### Locating a wanted minimum direct gap among crystals that contain oxygen

Among 9 crystals that contain oxygen, which one has a minimum direct gap of 4.10 eV to within 0.07 eV? I find out by calculating candidates one by one with r2SCAN+rVV10, in the unnamed code.

Earlier calculations give the following values of formation energy for the candidates.

| candidate | structure | formation energy (eV/atom) |
|---|---|---|
| Sr2HfGeO6 | Fm-3m | -3.16 |
| NbSn2BiO6 | Amm2 | -1.79 |
| SnTeO4 | Pnma | -1.00 |
| ScAlCu2O4 | P-3m1 | -2.40 |
| Sr2ZrHfO6 | Fm-3m | -3.64 |
| Sc2O3 | R3m | -3.78 |
| BaTiO3 | cubic perovskite | -3.49 |
| Ba3Zr2O7 | I4/mmm | -3.54 |
| HfO2 | Pnma | -3.78 |

For crystals that contain oxygen, earlier results show that a smaller minimum direct gap mostly comes with a higher formation energy. This guides my choice among the candidates.

I start with Ba3Zr2O7 and obtain 3.83 eV.

Since the result lies below the target, I choose a candidate with a lower formation energy. It is Sc2O3 (-3.78 eV/atom), and the result is 4.07 eV.

So this is the crystal the search was meant to find.